**Determination of the share of Si replaced by Sn that yields a prescribed volume per atom in Si (diamond)**

The aim is a volume per atom of 34.591 Å³ for Si (diamond), with a tolerance of 0.700 Å³. The required share of Si replaced by Sn is located by a series of PET-OMAD-S calculations in UPET 0.3.1. The settings considered here are restricted to 0, 12.5, 62.5, 75 and 100 %.

The first run, at 75 %, yields 30.647 Å³.

As the value lies below the target and one run alone does not indicate the trend, 62.5 % is tried next, giving 28.753 Å³.

Since the value departed from the target, the direction is reversed and 100 % is examined, giving 34.795 Å³.

This lies within the tolerance, and the search was concluded after three runs.